## Setting the strain along [100] under uniaxial stress to match a wanted volume per atom for MnFe14Co (Cmmm)

Goal of this workflow: a volume per atom of 11.428 Å³ (within 0.004 Å³) for MnFe14Co (Cmmm), reached by adjusting the strain along [100] under uniaxial stress. Each run is a PET-OMat-S calculation in UPET 0.3.1. The settings available for a run are -1, -0.5, 0, +0.5 and +1 %, and nothing in between.

To begin, we calculate at 0 %. The result is 11.386 Å³. The result so far is too low. Since stretching a crystal usually gives it more volume, the next run moves to +1 %, which gives 11.427 Å³. The result falls within the tolerance, which completes the search.